The aim here is to find the biaxial strain in the (0001) plane at which the volume per atom of ZrHfTi2N4 (R3m) reaches 11.18 Å³, within 0.02 Å³. The calculations use PBE in VASP. The settings available for the runs were 0, +1, +2 and +3 %, and no others.

Our first run is at 0 %, and it comes out at 10.78 Å³. The value so far is too low. Since stretching a crystal usually gives it more volume, the next setting should lie on the side that corrects this, so we try +1 %, which gives 10.91 Å³. Drawing a straight line through the last two results, we expect the target at about +3.1 %. The nearest setting we can use is +3 %. It gives 11.19 Å³. This run, at +3 %, gives 11.19 Å³ and meets the target, so we stop after three runs.